## Crystals that contain zinc: selection by bulk modulus

This search covers 12 crystals that contain zinc. The target is a bulk modulus of 67.80 GPa, within 2.00 GPa, calculated with PET-MAD-S 1.6 in UPET for one candidate at a time.

For each candidate, previous calculations provide the mean nearest-neighbour distance, as shown below.

| candidate | mean nearest-neighbour distance (Å) |
|---|---|
| Zn4TeSe3 (P-43m) | 2.4893 |
| ZnCd2Te3 (I-4m2) | 2.7492 |
| Y3ZnN (Pm-3m) | 2.5812 |
| CsZnBi (P4/nmm) | 3.1877 |
| ZnAl4Cu (I422) | 2.5433 |
| Zn5Te4S (R3m) | 2.5495 |
| Zn2SiSnN4 (Pc) | 1.8852 |
| Zn2AlAgSe4 (I-42m) | 2.4419 |
| Zn2AlAgSeS3 (Cm) | 2.3316 |
| MgZn2Cd3S6 (P3m1) | 2.4217 |
| HgZnTe2 (R3m) | 2.6960 |
| Zn2Ge2SbAsP2 (P1) | 2.4000 |

Within crystals that contain zinc, earlier data show that crystals with a larger mean nearest-neighbour distance mostly have a lower bulk modulus. This is used to direct the search.

The search begins with Zn2AlAgSe4. Its bulk modulus is calculated as 58.01 GPa. As the value is below the target, Zn2AlAgSeS3 is tried next, having a smaller mean nearest-neighbour distance (2.3316 Å). It yields 66.41 GPa. With the target at 67.80 GPa, this result is close enough, and the search concludes with this crystal.